The question is at which share of Ba replaced by Sr the band gap of Ba2ScNbO6 (P4/mmm) reaches 2.80 eV, within 0.02 eV. I answered it with PBEsol0 calculations in VASP. These runs start from structures that had already been relaxed with PBE. Calculations can only be done at 0, 25, 50, 75 and 100 %.

The first run, at 50 %, gives 2.73 eV. Too low, and one result says nothing about the direction. The next run, at 25 %, gives 2.64 eV. Drawing a straight line through the last two results gives roughly 69 %. The next run is at 75 %, the nearest available setting, and gives 2.79 eV. With this result inside the tolerance, the search is complete after three runs.